### Screening crystals that contain oxygen for a target mean nearest-neighbour distance

The question was which of 13 crystals that contain oxygen had a mean nearest-neighbour distance of 1.9418 Å, within 0.0200 Å. The mean nearest-neighbour distance was calculated for one candidate at a time with PET-OMAD-S in UPET. The mean atomic mass of each candidate was already known and is listed in the following table.

| candidate | structure | mean atomic mass (u) |
|---|---|---|
| KLaTiSnO6 | F-43m | 44.06 |
| RbW2O6 | Fm-3m | 61.02 |
| KLaTiNbO6 | F-43m | 41.48 |
| Ba2LaNbO6 | C2/m | 60.25 |
| Sr3Ca3V4O14 | Cmmm | 33.79 |
| Ga2O3 | Cmc2_1 | 37.49 |
| Li2NbBiO6 | R-3 | 41.18 |
| Y2BiO2 | I4/mmm | 83.76 |
| TiSi2O6 | C2/c | 22.23 |
| HfTiW2O8 | Pmmm | 60.17 |
| CrSnO5 | Pm | 35.81 |
| AgO | P4_2/mmc | 61.93 |
| YScP2O8 | I-4m2 | 26.98 |

For crystals that contain oxygen, a higher mean atomic mass had mostly coincided with a larger mean nearest-neighbour distance in earlier results, so candidates were selected with this in mind. The calculation for KLaTiNbO6, the first candidate, gave 2.1335 Å. The result was too high. A candidate with a lower mean atomic mass was therefore chosen, YScP2O8 at 26.98 u, and it gave 1.6644 Å. From the last two results, a straight line suggested a mean atomic mass of about 35.55 u. Among those left, CrSnO5 was nearest at 35.81 u, and its result was 1.7859 Å. The value fell short of the target, and Li2NbBiO6, whose mean atomic mass of 41.18 u was higher, was calculated next. It gave 1.9714 Å. Based on a linear estimate from the last two results, the target corresponded to a mean atomic mass of about 40.32 u. Next came Ga2O3, the nearest remaining candidate (37.49 u), which gave 1.8073 Å. No candidate was found to meet the requirement. From the computed values and the search rule, the mean atomic mass of the wanted crystal was expected to lie between 37.49 u and 41.18 u. None of the candidates not yet calculated fell there. The best result remained 1.9714 Å, obtained for Li2NbBiO6, after five runs in total.